The question is at which biaxial strain in the (010) plane the density of MnFe7 (Cmmm) reaches 8.130 g/cm³, to within 0.008 g/cm³. Calculations with SevenNet 0.13.0 at the SevenNet-l3i5 level are used to answer it. Calculations are, however, available only at -0.5, 0, +0.5 and +1 %, so the answer must be drawn from these settings alone.

The calculation at +1 % returns 8.079 g/cm³.

It is known that stretching a crystal usually lowers its density. As the result obtained so far is too low, the search moves accordingly to 0 %, where the value is 8.185 g/cm³.

Drawing a straight line through the two most recent results, one expects the target at roughly +0.52 %. At +0.5 %, the nearest available setting, the value is 8.132 g/cm³.

This falls within the tolerance, and the search concludes after three runs.